Task: find the pressure that brings the volume per atom of Sr2TiSnO6 (P4/mmm) to 12.5 Å³ (tolerance 0.1 Å³). Method: PBE+U, program: the unnamed code. The set of settings for which results can be obtained is limited to 0, 2, 4 and 8 GPa.

First run: 0 GPa, result 13.1 Å³. With the value too high, the next setting is chosen on the side indicated by physics: pressure lowers the volume per atom. This gives 2 GPa, with the result 12.9 Å³.

Right direction, too short a step. The next run, at 4 GPa, gives 12.8 Å³. Fitting a straight line to the last two runs gives roughly 10.0 GPa. The closest setting is 8 GPa, where the value is 12.5 Å³. The deviation from the target 12.5 Å³ is within the tolerance. The search ends here.

The following table gives all runs in chronological order.

| pressure (GPa) | volume per atom (Å³) |
|---|---|
| 0 | 13.1 |
| 2 | 12.9 |
| 4 | 12.8 |
| 8 | 12.5 |